### A survey of crystals of space group P-6m2 that contain nitrogen for a target longitudinal speed of sound

Calculations with UPET, using PET-MAD-S 1.6, are performed candidate by candidate in order to find which of 15 crystals of space group P-6m2 that contain nitrogen has a longitudinal speed of sound of 7.123 km/s, within 0.050 km/s. The mean atomic mass is already known for every candidate and is listed in the following table.

```
candidate  mean atomic mass (u)
HfMoN2                       76
ZrHf2NbN4                    75
TiW2CN2                      76
HfMo3N4                      65
Zr2HfNbN4                    64
HfMo2N3                      69
TiMoN2                       43
TiTa2CN2                     75
HfVN2                        64
HfNbN2                       75
HfNbCN                       74
ZrMoN2                       54
Nb3VC2N2                     48
NbVCN                        42
Ta4NbN5                      89
```

Earlier results for crystals of space group P-6m2 that contain nitrogen show that those with a higher mean atomic mass mostly have a lower longitudinal speed of sound, and this guides the choice of candidate. For NbVCN, the first crystal calculated, the longitudinal speed of sound is 7.503 km/s. Being too high, the result points towards a higher mean atomic mass. The choice falls on ZrMoN2 (54 u), which gives 7.301 km/s. The two most recent results, taken as lying on a straight line, indicate a mean atomic mass of approximately 65 u. HfMo3N4, with 65 u, is closest to this and yields 6.619 km/s. As the result falls short of the target, the next candidate should have a lower mean atomic mass. Zr2HfNbN4, with 64 u, yields 7.157 km/s. This crystal therefore meets the requirement, and the search is complete.